## The maximum atomic spin moment of sheets that contain selenium: a search for a target value

Calculations with rVV10 in the unnamed plane-wave code are used to identify which of 8 sheets that contain selenium reaches a maximum atomic spin moment of 2.323 μB, within 0.100 μB, by taking the candidates one at a time. The table below lists, for each candidate, the density of states near the Fermi level obtained in earlier calculations.

| candidate | form | DOS within 0.2 eV of the Fermi level (states/eV per atom) |
|---|---|---|
| CrSe2 | single layer | 0.81 |
| Mn2SbPSe6 | 2 layers | 0.38 |
| ZrHfV2Se8 | single layer | 0.48 |
| Fe2P2Se3S3 | 2 layers | 0.61 |
| VCr2Te4Se2 | 2 layers | 0.54 |
| VCrP2Se8 | single layer | 0.39 |
| Nb3ReSe8 | 2 layers | 0.47 |
| MnPSe3 | 2 layers | 0.27 |

Since earlier results for sheets that contain selenium show that a higher density of states near the Fermi level mostly goes with a smaller maximum atomic spin moment, the density of states near the Fermi level of each candidate serves as a guide in choosing which one to try. The search begins with VCr2Te4Se2, which yields 2.508 μB. Being above the target, the result points toward a higher density of states near the Fermi level, so we calculate Fe2P2Se3S3 (0.61 states/eV per atom) and find 3.223 μB. Contrary to the rule of thumb, Fe2P2Se3S3 takes us further from the target. The density of states near the Fermi level evidently does not decide everything, and we carry on. Because the last value is too high, the next candidate should have a higher density of states near the Fermi level. CrSe2, at 0.81 states/eV per atom, is chosen and yields 2.353 μB. With that, the search is over, since this crystal matches the target within the tolerance after three runs.